Among 10 crystals of space group P4/mmm, the one with a band gap of 1.60 eV, within 0.06 eV, is sought. Candidates are calculated one after another with PBEsol, using Quantum ESPRESSO. Values of formation energy from earlier calculations are available for all candidates and are given below.

```
candidate  formation energy (eV/atom)
KScCo2O6                       -1.526
Sc2InN3                        -1.312
RbK2AuO                        -0.665
Mg2ZnPd                        -0.407
ZrHf3N4                        -1.957
ScAlBi2O6                      -2.097
SrSnSO2                        -1.663
Al3AuRu2                       -0.632
HfAl2PbO6                      -2.595
NaLaSn2O6                      -2.163
```

The choice was guided by a trend found in earlier results for crystals of space group P4/mmm: where the formation energy is higher, the band gap is mostly smaller.

The search begins with Al3AuRu2, which gives 0.00 eV. The value falls short of the target. The next candidate therefore has a lower formation energy: NaLaSn2O6, at -2.163 eV/atom, which gives 1.62 eV. As the result lies within the tolerance, the search ended with this crystal.